At which biaxial strain in the (111) plane does the density of TaMo (CsCl type) reach 13.58 g/cm³, within 0.01 g/cm³? This is answered by calculations with SevenNet-l3i5 in SevenNet 0.13.0. The possible settings for a run are limited to 0, +0.5, +1 and +1.5 %, so the answer has to be found among these values.

Starting at +0.5 %, the result is 13.53 g/cm³. The present result is too low, and stretching a crystal usually lowers its density. This points to 0 % as the next setting. There the value comes out at 13.58 g/cm³. This value satisfies the tolerance, so the protocol stops at this point.